Crystals of four elements: screening by formation energy

Candidates are 8 crystals of four elements. Want formation energy at -0.574 eV/atom, within 0.080 eV/atom. LDA in VASP 6.6.1, one at a time. Mean atomic mass is already known for every candidate. Listed below.

```
candidate,structure,mean atomic mass (u)
Ga3InSb2As2,Amm2,90
TaNbMoC3,I4mm,68
Ba2ScNbO6,Fm-3m,51
La2AlGaS6,C2/m,57
ReWMo2O12,Imm2,47
Co2PtIr2Ru,Pm,133
ZrCo6Si2Ge4,P-6m2,61
Li4HgRh2Si,R3m,58
```

Earlier results on crystals of four elements: mean atomic mass and formation energy mostly rise together. A higher mean atomic mass usually means a higher formation energy. This guides which candidate to try.

1. Started with La2AlGaS6. Got -1.562 eV/atom.
2. This is below the target, so a crystal with a higher mean atomic mass is next: Ga3InSb2As2, with 90 u. It gives -0.155 eV/atom.
3. Over target, so lower mean atomic mass next. Candidate TaNbMoC3, mean atomic mass 68 u. Result: -0.408 eV/atom.
4. The value is too high. With a lower mean atomic mass of 61 u, ZrCo6Si2Ge4 is next and gives -0.554 eV/atom.

The crystal we looked for is found. The search ends.